### Finding the biaxial strain in the (0001) plane at which ZrN (NiAs type) has a desired strain normal to the plane

To establish the biaxial strain in the (0001) plane at which the strain normal to the plane of ZrN (NiAs type) equaled 0.9 % to within 0.1 %, a series of PBEsol calculations was run in VASP. Only the settings -1.6, -0.8, +0.8 and +1.6 % were available for the calculations.

The first run, at +1.6 %, gave -0.7 %. It is known that a crystal that is stretched in a plane usually gets thinner across it. As the current value was too low, -0.8 % was tried next and yielded 0.4 %. Drawing a straight line through the last two points gave an estimate of about -1.89 %. The nearest available setting was -1.6 %, which gave 0.9 %. This met the target of 0.9 % within the tolerance, completing the search after three runs.